### Finding the biaxial strain in the (001) plane at which ZnAl2O4 (spinel) reaches a set in-plane stress

For ZnAl2O4 (spinel), the biaxial strain in the (001) plane is sought that brings the in-plane stress to -5.8 GPa, within 0.6 GPa, using rigid-ion Morse calculations in LAMMPS. Calculations are available only at -2.4, -1.2, +1.2 and +2.4 %.

Starting at +1.2 %, the value is 2.6 GPa.

The current value is too high, and more stretching needs more tensile stress. This points to -1.2 % as the next setting. It gives -2.9 GPa.

A straight line through the last two runs reaches the target at about -2.5 %. The nearest available setting, -2.4 %, gives -6.1 GPa.

That result meets the target of -5.8 GPa within the tolerance. The search stops after three runs.